## A search over films with (10-10) faces for a given surface energy

We want to find, among 10 films with (10-10) faces, one with a surface energy of 0.705 J/m², give or take 0.050 J/m². I calculate the surface energy with PET-OMAD-S in UPET for one candidate after the other. Here is the mean nearest-neighbour distance of each candidate, as known from earlier calculations:

| candidate | crystal structure | film | mean nearest-neighbour distance (Å) |
|---|---|---|---|
| TaCo2(10-10) | P6_3/mmc | 12.2 Å | 2.43 |
| TiS(10-10) | NiAs type | 11.1 Å | 2.39 |
| Pt2Si(10-10) | P-62m | 16.9 Å | 2.41 |
| ZnS(10-10) | P6_3mc | 4.4 Å | 2.18 |
| AlCuO2(10-10) | P6_3/mmc | 4.9 Å | 1.83 |
| AuPd2Te6(10-10) | P-31m | 12.3 Å | 2.65 |
| InP(10-10) | wurtzite | 3.6 Å | 2.48 |
| TiSiC2(10-10) | P6_3mc | 5.6 Å | 1.89 |
| GaSb(10-10) | wurtzite | 7.5 Å | 2.61 |
| PtSb(10-10) | NiAs type | 7.3 Å | 2.70 |

In earlier results for films with (10-10) faces, the ones with a larger mean nearest-neighbour distance were mostly the ones whose surface energy was lower, and that guided the order of the search.

The first candidate was Pt2Si(10-10), with a surface energy of 1.769 J/m². Too high, so the search moved to a larger mean nearest-neighbour distance. The next candidate, AuPd2Te6(10-10) with 2.65 Å, gave 0.737 J/m². That matches the target of 0.705 J/m² within the tolerance, so this is the crystal I was looking for. It took two runs to find it.